Search over biaxial strain in its plane for a target work function in ZrHfSn2Te8 (single layer)

The target is a work function of 5.42 eV for ZrHfSn2Te8 (single layer), within 0.01 eV. To find the biaxial strain in its plane that gives it, runs with LDA in VASP 6.6.1 were made. All calculations use structures relaxed beforehand with r2SCAN. Only the following settings are available for the runs: -1.5, -0.75, 0, +0.75 and +1.5 %.

Starting at +0.75 %, the calculation yields 5.37 eV. The result falls short of the target. To find which way to move, a second run is made at 0 %, with 5.33 eV. Drawing a straight line through the last two results puts the target near +1.69 %, so the next run is at +1.5 %. It gives 5.42 eV. The target of 5.42 eV is met within the tolerance, and no further runs are needed.